Runs with r2SCAN+D3(BJ)-ATM in the unnamed plane-wave code are used to pin down the strain along [111] under uniaxial stress at which the birefringence of AlP (zinc blende) equals 0.022, to within 0.003. For reference, the available settings are 0, +1.2, +2.4 and +3.6 %, and no others.

We begin at 0 %, which gives 0.000. Value too low on the first run, at the limit of the range. With only one side left to try, +2.4 % is the obvious next step. It returns 0.032. Drawing a straight line through the last two points puts the target near +1.6 %. We run the nearest available setting, +1.2 %, and get 0.015. No setting hits the target. +1.2 % and +2.4 % are neighbours and 0.022 lies between their results, but neither is within the tolerance. Closest is +1.2 % at 0.015. A straight line between the two reaches 0.022 at about +1.7 %.

All runs so far, in the order they were made:

| strain (%) | birefringence, extraordinary less ordinary index |
|---|---|
| 0 | 0.000 |
| 2.4 | 0.032 |
| 1.2 | 0.015 |